## Searching crystals with the rock-salt structure for one with a wanted melting point

Here is how I searched the 11 crystals with the rock-salt structure for one with a melting point of 2516 K, to within 50 K. Each melting point was calculated separately with PBEsol in VASP. A machine-learned potential gave a first melting point, which was then corrected to PBEsol.

Earlier calculations give the Debye temperature for every candidate, and I have collected these in the following table.

| candidate | elastic Debye temperature (K) |
|---|---|
| BaS | 253 |
| BaTe | 176 |
| SnTe | 228 |
| BaSe | 213 |
| ScSb | 293 |
| YSb | 265 |
| SrTe | 210 |
| PbSe | 207 |
| TiC | 943 |
| SrSe | 267 |
| CaS | 463 |

Earlier results for crystals with the rock-salt structure show that those with a higher Debye temperature mostly have a higher melting point, and I used this to guide the choice.

To begin with I took YSb, which gave 2201 K. The value fell short, so I went on to ScSb, whose Debye temperature of 293 K is higher. It came out at 1859 K. The rule of thumb failed for ScSb, whose result lay further from the target, so the Debye temperature alone does not settle it. The search continued from that point. Since the result was below the target, I moved to CaS, with a higher Debye temperature of 463 K, and got 2484 K. This is therefore the crystal the search was meant to find, reached after three runs.